We want to know the strain along [001] under uniaxial stress at which CaZrIn10Rh2 (Pmmm) has a density of 7.70 g/cm³, to within 0.01 g/cm³. The runs below were done with PBE in VASP. Results can be looked up for the settings -3.6, -2.4, -1.2 and 0 %, but not for any intermediate setting.

The first run, at 0 %, gives 7.66 g/cm³.

The value so far is too low. Since stretching a crystal usually lowers its density, the next run moves to −1.2 %, which gives 7.70 g/cm³.

Since this is within the tolerance, the search is complete.